**Solution: choosing the pressure that gives InAgS2 (R-3m) its wanted lattice parameter a**

Sought is the pressure that brings the lattice parameter a of InAgS2 (R-3m) to 3.690 Å, to within 0.008 Å, as calculated with PBEsol in the unnamed code. Runs can be done only at 0, 4, 8 and 16 GPa.

A first calculation at 0 GPa yields 3.761 Å.

The value so far is too high. Since pressure usually shortens the lattice parameters, the next setting is 4 GPa, which gives 3.713 Å.

The last step went the right way but not far enough, so the next run is at 8 GPa, further on. It gives 3.673 Å.

The target of 3.690 Å lies between the results for 4 GPa and 8 GPa, which are neighbouring settings, but neither result is within the tolerance. The closest is 8 GPa, with 3.673 Å. A straight line between the two results reaches the target at about 6.3 GPa.